We want the pressure at which CoSi2 (fluorite) has a lattice parameter a of 5.2383 Å, within 0.0050 Å. To find it, runs are made with LDA in SIESTA. The choice of settings is limited to 0, 3, 6 and 12 GPa, and no further values can be calculated.

Starting at 12 GPa, we obtain 5.1940 Å. So far the result is too low. Given that pressure usually shortens the lattice parameters, the setting on the side indicated is 3 GPa, and it yields 5.2617 Å. A linear estimate from the last two runs puts the target at roughly 6.1 GPa. We therefore run at 6 GPa, the closest available setting, and obtain 5.2372 Å. That is close enough to the target to count, and the search ends here.